Question: what biaxial strain in the (001) plane gives Al2InN3 (Cmc2_1) an in-plane stress of −8.48 GPa, within 0.80 GPa? Runs at several settings with r2SCAN in VASP 6.6.1 answer it. The calculations are limited to -2, -1, +1 and +2 %, and no other settings are possible.

The first run, at +2 %, gives 7.50 GPa. The value so far is too high. Since more stretching needs more tensile stress, the next setting should lie on the side that corrects this, so the next run uses −1 %. It gives −4.21 GPa. The linear estimate from the last two runs is about −2.1 %. The nearest setting that can be used is −2 %. It gives −8.75 GPa. The result falls within the tolerance. No further runs are needed.